The aim was to find the biaxial strain in the (0001) plane at which the phonon-limited hole mobility at 300 K of Zn2SeS (P3m1) reached 87.57 cm²/(V s), within 0.60 cm²/(V s). Each run was a PBEsol calculation in Quantum ESPRESSO 7.5. Mobilities combine HSE06 bands (VASP) with GGA electron–phonon couplings (Quantum ESPRESSO). The settings open to the runs were limited to -1.5, -1, -0.5 and 0 %.

The search began at 0 %, which gave 76.98 cm²/(V s). Starting from an extreme setting gave a value that was too low. With every remaining setting on one side, -1 % was tried next, and the result was 83.87 cm²/(V s).

The straight line through the two latest points met the target at about -1.54 %. At -1.5 %, the nearest available setting, the result was 87.98 cm²/(V s). The result matched the target of 87.57 cm²/(V s) within the tolerance, and no further runs were made.